The target is a transverse speed of sound of 3.577 km/s, within 0.060 km/s, among 15 crystals that contain nickel. Each candidate's transverse speed of sound is calculated in turn with MACE-MPA-0 in MACE.

The mean atomic mass of each candidate is already known and is listed below.

<table>
<tr><th>candidate</th><th>mean atomic mass (u)</th></tr>
<tr><td>Ni3Sn2Sb2 (Cm)</td><td>93.9</td></tr>
<tr><td>TiAl2CoNi2 (Amm2)</td><td>46.4</td></tr>
<tr><td>Co4NiSi10 (Immm)</td><td>38.4</td></tr>
<tr><td>NbVNi6 (C2/m)</td><td>62.0</td></tr>
<tr><td>NiCu2Ag (P4/mmm)</td><td>73.4</td></tr>
<tr><td>CoNi2IrGe4 (Pm)</td><td>82.4</td></tr>
<tr><td>NbAl5Ni4 (P4/mmm)</td><td>46.3</td></tr>
<tr><td>NiPdPt2Si2 (P-4m2)</td><td>101.9</td></tr>
<tr><td>CoNi2Ru2Si10 (Imm2)</td><td>44.0</td></tr>
<tr><td>NiPtIr2Si4 (Pm)</td><td>93.8</td></tr>
<tr><td>Co2NiIr (P4/mmm)</td><td>92.2</td></tr>
<tr><td>CrFeNi2 (Pmmm)</td><td>56.3</td></tr>
<tr><td>TiAlNiRu (P4mm)</td><td>58.7</td></tr>
<tr><td>Ni3Pt5Si8Ge8 (I4/mmm)</td><td>81.5</td></tr>
<tr><td>Mn3Ni3Sn2 (Pm)</td><td>72.3</td></tr>
</table>

Among crystals that contain nickel, a higher mean atomic mass has mostly gone with a lower transverse speed of sound in earlier results. That guided the choice here.

CoNi2IrGe4 comes first. The calculation gives 2.479 km/s. Below the target. NbAl5Ni4 has a lower mean atomic mass, 46.3 u, and gives 3.602 km/s. This crystal is the one being sought, so the search ends after two runs.